Search over the pressure for a desired volume per atom of CoAuAs (P-62m)

The question here is at which pressure the volume per atom of CoAuAs (P-62m) reaches 14.220 Å³, within 0.040 Å³. We answer it with PBEsol calculations in GPAW. We were able to run the calculations at 0, 2.5, 5 and 7.5 GPa, and at no other settings.

The initial setting is 2.5 GPa, and it gives 14.686 Å³. With the value too high, the choice of the next setting follows from the fact that pressure lowers the volume per atom. Accordingly, 7.5 GPa is tried next, and it yields 14.245 Å³. The run at 7.5 GPa gives 14.245 Å³, which meets the target of 14.220 Å³. In total, two runs were needed.